Among 13 crystals that contain aluminium, we look for a formation energy of -0.6638 eV/atom, within 0.0400 eV/atom, and run PET-OMat-S in UPET 0.3.1 on one candidate at a time. Previous calculations supply the mean nearest-neighbour distance for each candidate, listed here.

```json
[
  {"candidate": "Ti2TaAlC2", "structure": "P6_3/mmc", "mean nearest-neighbour distance (Å)": 2.26},
  {"candidate": "AlGa5Sb6", "structure": "C222", "mean nearest-neighbour distance (Å)": 2.69},
  {"candidate": "Sc4AlBN6", "structure": "P3m1", "mean nearest-neighbour distance (Å)": 1.93},
  {"candidate": "Al2Ir", "structure": "P4/mmm", "mean nearest-neighbour distance (Å)": 2.57},
  {"candidate": "AlFeNiIr", "structure": "Pmmm", "mean nearest-neighbour distance (Å)": 2.58},
  {"candidate": "RbAl6Au4", "structure": "P-6m2", "mean nearest-neighbour distance (Å)": 2.74},
  {"candidate": "Al6AsP2N3", "structure": "P31m", "mean nearest-neighbour distance (Å)": 2.05},
  {"candidate": "Al4As3N", "structure": "Pmm2", "mean nearest-neighbour distance (Å)": 2.20},
  {"candidate": "AlGaSbP3", "structure": "P3m1", "mean nearest-neighbour distance (Å)": 2.43},
  {"candidate": "Al5InN6", "structure": "R3", "mean nearest-neighbour distance (Å)": 1.92},
  {"candidate": "Al2SbAs", "structure": "P4/mmm", "mean nearest-neighbour distance (Å)": 2.77},
  {"candidate": "Al3Cu2", "structure": "R-3m", "mean nearest-neighbour distance (Å)": 2.58},
  {"candidate": "Y2AlGaNi8", "structure": "Cmmm", "mean nearest-neighbour distance (Å)": 2.51}
]
```

Earlier results for crystals that contain aluminium show that those with a larger mean nearest-neighbour distance mostly have a higher formation energy. This guides the choice of candidates.

We begin with AlFeNiIr, which gives -0.3818 eV/atom. Too high. The next candidate, AlGaSbP3, has a smaller mean nearest-neighbour distance (2.43 Å) and yields -0.1639 eV/atom. With AlGaSbP3, the value moves away from the target despite the rule of thumb. The mean nearest-neighbour distance is thus not the only factor, and we go on. Since the value lies above the target, we choose a smaller mean nearest-neighbour distance and calculate Al6AsP2N3 (2.05 Å), which gives -0.6473 eV/atom. That matches the target of -0.6638 eV/atom, and the search stops after three runs.